Screening crystals that contain tantalum by density

From 13 crystals that contain tantalum, find one with a density of 7.370 g/cm³, to within 0.400 g/cm³. Candidates are calculated singly with BLYP in SIESTA 5.4.2. The table gives the known mean atomic mass of the candidates:

```
candidate    structure  mean atomic mass (u)
TaIr3       Cu3Au type                189.40
Ta4NiPt           I422                162.93
K2TaNbO6           R3m                 44.80
TaNbO5              Pm                 50.55
Li3TaO4         Pmn2_1                 33.22
ScTaPd2Si2         R3m                 82.49
ScTaO4            P2/c                 48.32
TaNbC2          P4/mmm                 74.47
TaN            WC type                 97.48
Ta2Rh           I4/mcm                154.94
ScTaPd2Sn2         R3m                112.69
Ta2O5             Pmmn                 63.13
TaW3N4            Amm2                 98.56
```

Since earlier results for crystals that contain tantalum mostly pair a higher mean atomic mass with a higher density, this trend directs the search.

Starting with Ta4NiPt, the result is 15.573 g/cm³. To bring the value down, ScTaPd2Si2 is taken next, since its mean atomic mass is lower (82.49 u). The result is 7.265 g/cm³. Since this result meets the target within the tolerance, this crystal is the answer.